This search goes through 12 crystals of two elements, calculating the minimum direct gap of each in turn with LDA (VWN) in FLEUR, until one reaches 1.1 eV within 0.2 eV. Prior to these calculations, rVV10 was used to relax the structures.

Known values of mean atomic mass for the candidates are as follows.

<table>
<tr><th>candidate</th><th>mean atomic mass (u)</th></tr>
<tr><td>SnO (Pmn2_1)</td><td>67.4</td></tr>
<tr><td>MoTe2 (P6_3/mmc)</td><td>117.0</td></tr>
<tr><td>PbBr2 (CdI2 type)</td><td>122.3</td></tr>
<tr><td>CdI2 (R-3m)</td><td>122.1</td></tr>
<tr><td>BN (P6_3/mmc)</td><td>12.4</td></tr>
<tr><td>BN (rock salt)</td><td>12.4</td></tr>
<tr><td>BN (wurtzite)</td><td>12.4</td></tr>
<tr><td>CdI2 (P3m1)</td><td>122.1</td></tr>
<tr><td>AlN (P6_3/mmc)</td><td>20.5</td></tr>
<tr><td>SnS2 (R-3m)</td><td>60.9</td></tr>
<tr><td>GaN (P6_3/mmc)</td><td>41.9</td></tr>
<tr><td>BN (Fmm2)</td><td>12.4</td></tr>
</table>

Earlier results for crystals of two elements show that those with a higher mean atomic mass mostly have a smaller minimum direct gap. This guides the choice.

Starting with BN (rock salt) gives 5.6 eV. Since the result exceeds the target, MoTe2 follows, with a higher mean atomic mass of 117.0 u, and yields 0.9 eV. That matches the target of 1.1 eV, so this is the crystal the search was looking for. Total: two runs.